### Finding the strain along [111] under uniaxial stress that gives GaSb (zinc blende) a set density

Goal: a density of 5.62 g/cm³ ± 0.01 g/cm³ for GaSb (zinc blende), by varying the strain along [111] under uniaxial stress. Calculations: PBEsol, VASP. Runs can be made at -3, -1.5, 0, +1.5 and +3 % only.

The run at 0 % comes out at 5.57 g/cm³.

Because stretching a crystal usually lowers its density, a value that is too low calls for -1.5 %. Result: 5.62 g/cm³. The target of 5.62 g/cm³ is met within the tolerance, and the search stops here.